Finding the pressure that gives InN (wurtzite) a target basal-plane thermal expansion coefficient at 300 K

The target here is a basal-plane thermal expansion coefficient at 300 K of 2.54 ×10⁻⁶/K for InN (wurtzite), accepted within 0.07 ×10⁻⁶/K. Runs at different values of the pressure are calculated with PBEsol in Quantum ESPRESSO until one meets it. Calculations are possible at 0, 1.5, 3 and 6 GPa. Settings in between these values are not covered.

Starting at 1.5 GPa, the calculation returns 3.47 ×10⁻⁶/K. This is above the target, and a single run does not show which way to move, so a second run is made at 0 GPa. It gives 3.86 ×10⁻⁶/K. The last two results define a straight line that reaches the target at about 5.1 GPa. Since the closest setting available is 6 GPa, the next run uses it and gives 2.52 ×10⁻⁶/K. With this result inside the tolerance, the workflow stops, having used three runs in total.